At which biaxial strain in the (111) plane does the mean nearest-neighbour distance of FeSi (P2_13) reach 2.2773 Å? We allow a tolerance of 0.0010 Å and find the answer with PBEsol calculations in VASP. It helps to know from the start that runs are possible only at -1, 0, +1 and +2 % and at no setting in between.

As a starting point we choose 0 %, and the calculation gives 2.2604 Å. The value so far is too low. We know that stretching a crystal usually moves its atoms apart, so the next setting should lie on the side this points to. We try +2 %, which gives 2.2777 Å. This is within the tolerance, so we stop. In total the search needed two runs. Interpolation between the calculated points puts the exact value of 2.2773 Å at about +1.95 %.